### Finding a target Fermi velocity within crystals that contain molybdenum

Using LDA in Quantum ESPRESSO 7.5, we calculate the Fermi velocity of 11 crystals that contain molybdenum one by one until a value of 8.03 ×10⁵ m/s, within 0.20 ×10⁵ m/s, is found.

As a starting point, the table below gives the mean nearest-neighbour distance of each candidate, taken from earlier calculations.

| candidate | structure | mean nearest-neighbour distance (Å) |
|---|---|---|
| TaWMo | Fmm2 | 2.6964 |
| AlCuWMo | F-43m | 2.6350 |
| TiMoN2 | P-6m2 | 2.1117 |
| HfMoCN | P3m1 | 2.1837 |
| WMo2 | Fmmm | 2.6993 |
| TiMoN2 | P4/mmm | 2.1075 |
| TiMoC2 | P-3m1 | 2.1747 |
| NiMo | WC type | 2.5934 |
| MoP | rock salt | 2.4374 |
| FeMoP2 | P-3m1 | 2.2718 |
| Ru3Mo | P-6m2 | 2.6380 |

Earlier results for crystals that contain molybdenum show a tendency for the Fermi velocity to be higher when the mean nearest-neighbour distance is larger. This is used to guide the selection. Starting with TiMoC2, we obtain a Fermi velocity of 3.08 ×10⁵ m/s. Since the result is too low, the next candidate should have a larger mean nearest-neighbour distance. We choose WMo2, with 2.6993 Å, and obtain 7.94 ×10⁵ m/s. This crystal matches the target of 8.03 ×10⁵ m/s within the tolerance and is the one that was looked for.